# Search over biaxial strain in the (100) plane for a chosen minimum direct gap of TiSi2O6 (C222)

Target: a minimum direct gap of 4.415 eV for TiSi2O6 (C222), within 0.007 eV. Calculations with PBEsol in GPAW 26.7.0 search over biaxial strain in the (100) plane. The search is limited to runs at -2.25, -1.5, -0.75 and 0 %.

The search starts at 0 % and gets 4.268 eV. The first run used the extreme setting and gave a value that is too low, so only settings on one side remain. The next is -0.75 %, which gives 4.351 eV. On a straight line through the last two points, the target lies at about -1.33 %. A run at the nearest setting, -1.5 %, gives 4.386 eV. A straight line through the last two runs reaches the target at about -2.12 %. The nearest available setting, -2.25 %, gives 4.416 eV. This is within tolerance of the target, 4.415 eV, and the search ends after four runs.